# Search over pressure for a target density of Mg2SeS (P3m1)

Which pressure gives Mg2SeS (P3m1) a density of 2.73 g/cm³ within 0.01 g/cm³? Calculations with PET-OMAD-S in UPET 0.3.1 answer this. Runs are restricted to 0, 1, 2 and 4 GPa, with no intermediate settings possible.

At 4 GPa, the first calculation yields 2.93 g/cm³. The current value is too high. It is known that pressure raises the density. Accordingly, 2 GPa comes next and yields 2.83 g/cm³. By a linear estimate, the target lies at about 0.0 GPa. The next run uses 0 GPa, the nearest available, and gives 2.73 g/cm³. This meets the target within the tolerance, which ends the search.